## Finding the biaxial strain in the (100) plane that gives Hf2GeSnO8 (Immm) the wanted mean nearest-neighbour distance

We want the biaxial strain in the (100) plane at which Hf2GeSnO8 (Immm) has a mean nearest-neighbour distance of 1.983 Å, within 0.001 Å. The calculations for this are done with PBEsol in the unnamed code. One practical point before we go on: calculations can be done only at -0.5, 0, +0.5 and +1 %.

The calculation at 0 % comes first and gives 1.974 Å. The value so far is too low. Since stretching a crystal usually moves its atoms apart, the next run uses +0.5 %, and it gives 1.979 Å. If we draw a straight line through the last two results, it hits the target at about +0.90 %. We run the nearest available setting, +1 %, and get 1.984 Å. We have hit the target of 1.983 Å closely enough, so no more runs are needed. In total the search took three runs.